Out of 10 crystals that contain zinc, I looked for one with a formation energy of -0.77 eV/atom, within 0.03 eV/atom. Each candidate was calculated in turn using r2SCAN in the unnamed code.

The table below lists the mean nearest-neighbour distance of each candidate, taken from earlier calculations.

```
candidate        structure  mean nearest-neighbour distance (Å)
ZnCd2Ag            Heusler                                2.873
MgZn4O5             I4/mmm                                2.121
Li2ZnGeTe2Se2           P1                                2.488
ZnTe           zinc blende                                2.647
ZnCuAgSnS4             I-4                                2.360
ZnCd5Se3S3            P3m1                                2.533
ZnSnO2                C2/m                                2.089
HfZnAu2S4            I-42m                                2.395
Zn3CdSe4             P-4m2                                2.483
ZnCu2SiSe2S2            C2                                2.248
```

Previous results indicate that, for crystals that contain zinc, those with a larger mean nearest-neighbour distance tend to have a higher formation energy as well. I used this to select the candidates.

1. The search started with MgZn4O5, giving a formation energy of -1.82 eV/atom.
2. Since the result is too low, I moved to ZnTe, whose mean nearest-neighbour distance is larger at 2.647 Å, and this gives -0.56 eV/atom.
3. The last two results give a linear estimate of about 2.559 Å for the mean nearest-neighbour distance. Among those left, ZnCd5Se3S3 comes nearest at 2.533 Å, and its result is -0.80 eV/atom.

Since this is within the tolerance, the search ended here with the crystal that was being looked for, having needed three runs.